**Crystals that contain selenium screened for a given lattice thermal conductivity at 300 K**

This search went through 11 crystals that contain selenium to find one with a lattice thermal conductivity at 300 K of 15.75 W/(m K), within 0.50 W/(m K), with the lattice thermal conductivity at 300 K obtained for each candidate in turn from PET-OMAD-S calculations in UPET 0.3.1.

The table below gives the Debye temperature for each candidate, taken from calculations made earlier.

<table>
<tr><th>candidate</th><th>structure</th><th>elastic Debye temperature (K)</th></tr>
<tr><td>MgCdSeS</td><td>P3m1</td><td>214.23</td></tr>
<tr><td>GaCd2AgSe4</td><td>I-42m</td><td>196.26</td></tr>
<tr><td>Zn2HgTe2Se</td><td>I-4m2</td><td>191.65</td></tr>
<tr><td>SrSe</td><td>rock salt</td><td>255.17</td></tr>
<tr><td>ZnCdHgSe3</td><td>Imm2</td><td>188.85</td></tr>
<tr><td>TlCd2AgSe4</td><td>I-42m</td><td>173.17</td></tr>
<tr><td>Bi2SeO2</td><td>I4/mmm</td><td>225.29</td></tr>
<tr><td>AlCd2AgSe4</td><td>I-42m</td><td>200.26</td></tr>
<tr><td>CdAg2SiSe4</td><td>I-42m</td><td>190.08</td></tr>
<tr><td>Cd2HgSe3</td><td>P3m1</td><td>162.86</td></tr>
<tr><td>Zn4Se3S</td><td>P-43m</td><td>285.98</td></tr>
</table>

We used a trend seen in earlier results for crystals that contain selenium: a higher Debye temperature mostly went with a higher lattice thermal conductivity at 300 K. First, Zn2HgTe2Se was calculated, giving a lattice thermal conductivity at 300 K of 1.42 W/(m K). The result was below the target, and we moved to a higher Debye temperature with Zn4Se3S (285.98 K), which gave 15.60 W/(m K). This was the crystal we had been looking for, and the search ended there.